## Adjustment of share of Se replaced by S to reach a prescribed mean nearest-neighbour distance for PbSe (rock salt)

For PbSe (rock salt), the share of Se replaced by S giving a mean nearest-neighbour distance of 3.07 Å within 0.01 Å is located with PBE calculations in CP2K 2026.2. Runs are restricted to 0, 25, 50, 75 and 100 %, and no other settings can be used.

At 0 %, a value of 3.12 Å is obtained.

The opening run at the outermost setting gave too high a value. The search was accordingly continued on the only side left, with 50 %, for which 3.07 Å was obtained.

The target is met at 50 % with 3.07 Å. In all, two runs were made.